# Al4C3 (R-3m): pressure required for a target lattice parameter a

At which pressure does the lattice parameter a of Al4C3 (R-3m) come to 3.26 Å, within 0.01 Å? This is determined with PET-OMat-S in UPET. The accessible settings are limited to 0, 4, 8, 12 and 16 GPa.

Starting at 0 GPa, the result is 3.36 Å. The value so far is too high. Since pressure usually shortens the lattice parameters, the next setting is 4 GPa, which gives 3.33 Å. A linear estimate from the last two runs puts the target at about 13.3 GPa. The nearest setting available is 12 GPa, which gives 3.28 Å. A straight line through the last two runs reaches the target at about 15.2 GPa. The nearest available setting, 16 GPa, gives 3.26 Å. The result matches the target of 3.26 Å within tolerance, and no further runs are needed.